Which of 12 crystals of space group I4/mmm has a maximum instantaneous d-shell moment of 2.57 μB, within 0.04 μB? Candidates are calculated one at a time with PBEsol+DMFT in w2dynamics. All structures used here had previously been relaxed with r2SCAN. The calculations assume a paramagnet at 600 K.

Earlier calculations provide the maximum lasting d-shell moment for all candidates, as listed below.

| candidate | max. lasting moment of a d shell (μB) |
|---|---|
| Fe4Ni4Ir | 2.2 |
| AuPd3 | 0.1 |
| Ni4AgSn2Sb | 0.1 |
| Sc2Ga4FeGe2 | 0.2 |
| Nb4Sn3 | 0.1 |
| V2Al | 0.3 |
| CoCu8 | 1.3 |
| TiGa5Cu2 | 0.1 |
| ZrTiGe | 0.2 |
| V7Ru | 0.3 |
| NbAl5Pt2 | 0.2 |
| Ba2PdF6 | 1.8 |

Earlier results for crystals of space group I4/mmm show that those with a larger maximum lasting d-shell moment mostly have a larger maximum instantaneous d-shell moment. This was used to guide the choice.

1. The first calculation is for TiGa5Cu2 and gives 1.65 μB.
2. Because the result is too low, Ba2PdF6 is calculated next, as its maximum lasting d-shell moment of 1.8 μB is larger. It gives 1.86 μB.
3. Since the value is too low, the next candidate should have a larger maximum lasting d-shell moment. Fe4Ni4Ir (2.2 μB) is chosen and gives 2.57 μB.

Fe4Ni4Ir gives 2.57 μB and meets the target after three runs.